## Search among crystals that contain germanium for a target effective hole mass

Which of 11 crystals that contain germanium reaches an effective hole mass of 0.43 mₑ? A deviation of up to 0.10 mₑ is accepted. The candidates are calculated one after the other, using r2SCAN in VASP. Known values of the band gap from earlier calculations are listed for all candidates.

```json
[
  {"candidate": "HfGeO4", "structure": "Pmmn", "band gap (eV)": 1.772},
  {"candidate": "GeSiC2", "structure": "P-4m2", "band gap (eV)": 1.797},
  {"candidate": "GeS2", "structure": "P6_222", "band gap (eV)": 1.302},
  {"candidate": "Hf2SiGeO8", "structure": "Imm2", "band gap (eV)": 3.156},
  {"candidate": "GeBi2Te2S2", "structure": "Cm", "band gap (eV)": 0.374},
  {"candidate": "Si2GeN4", "structure": "P2_1/m", "band gap (eV)": 4.213},
  {"candidate": "Ba2ZnGe2O7", "structure": "P-42_1m", "band gap (eV)": 3.724},
  {"candidate": "Al4GeO8", "structure": "C2/m", "band gap (eV)": 4.767},
  {"candidate": "Li2GeS3", "structure": "Cmc2_1", "band gap (eV)": 2.827},
  {"candidate": "Ga4GeO8", "structure": "C2/m", "band gap (eV)": 2.956},
  {"candidate": "SiGeO4", "structure": "P312", "band gap (eV)": 4.999}
]
```

Earlier results cover crystals that contain germanium. Within this group, the effective hole mass is mostly larger when the band gap is larger. This trend guides the next choice.

First, Si2GeN4 is tried. Its effective hole mass is 1.13 mₑ. The value lies above the target. So the next candidate should have a smaller band gap. Hf2SiGeO8 is chosen, at 3.156 eV. Its result is 1.70 mₑ. The rule of thumb fails for Hf2SiGeO8. Its result lies further from the target. Other factors besides the band gap matter. Since the value is too high, GeSiC2 follows. Its band gap of 1.797 eV is smaller. The calculation gives 0.40 mₑ. This crystal is the one sought. The search ends after three runs.